At which biaxial strain in the (11-20) plane does GaAlSb2 (P3m1) attain a density of 4.68 g/cm³, within 0.01 g/cm³? The question was addressed by a series of MACE-MPA-0 calculations in MACE 0.3.16. The runs are restricted to the settings -1, 0, +1 and +2 %.

The first run, at -1 %, gave 4.79 g/cm³. As the result is too high and stretching a crystal usually lowers its density, the search was moved accordingly. With +1 %, 4.67 g/cm³ was obtained. The target is thus reached at +1 %, with 4.67 g/cm³, after two runs. Interpolation between the runs indicates that exactly 4.68 g/cm³ would be reached at about +0.83 %.